Searching crystals that contain beryllium for a wanted effective hole mass

We looked for a crystal with an effective hole mass of 0.12 mₑ, give or take 0.02 mₑ, among 17 crystals that contain beryllium. Candidates were calculated one by one with PBE in GPAW. Earlier calculations have already provided the band gap for all candidates. They are:

| candidate | band gap (eV) |
|---|---|
| BeCd2Te2Se (I-4m2) | 0.9 |
| ZnBe2Cd4HgSe8 (Cm) | 0.7 |
| MgZnBeTe3 (P3m1) | 1.7 |
| ZnBe3Hg2Te6 (P3m1) | 0.6 |
| Be2CdHgSe4 (P3m1) | 0.7 |
| BeCd2Te2Se (P3m1) | 0.6 |
| Be2HgTe2Se (I-4m2) | 0.7 |
| BeCdHgTe3 (P3m1) | 0.4 |
| Be2SiGeAs4 (I-4) | 0.6 |
| BeCd3Te2Se2 (P3m1) | 0.4 |
| Be6TeSe5 (Cm) | 2.4 |
| Be6Te5Se (Cm) | 2.0 |
| SrBeS4 (P2_1/c) | 0.9 |
| BeTe (zinc blende) | 2.0 |
| ZnBeS2 (P3m1) | 3.1 |
| Mg2BeSeS2 (P3m1) | 2.5 |
| Zn3Be3Se2S4 (Cm) | 2.8 |

Earlier results for crystals that contain beryllium show that those with a larger band gap mostly have a larger effective hole mass. This helps decide which candidate to try next.

Starting with Zn3Be3Se2S4, we get 0.43 mₑ. Since that is too high, we pick BeCd2Te2Se (I-4m2), whose band gap is smaller at 0.9 eV. Its result is 0.22 mₑ. Too high. We move to a smaller band gap and try BeCdHgTe3 (0.4 eV), which gives 0.13 mₑ. With 0.13 mₑ, BeCdHgTe3 reaches the target. It took three runs.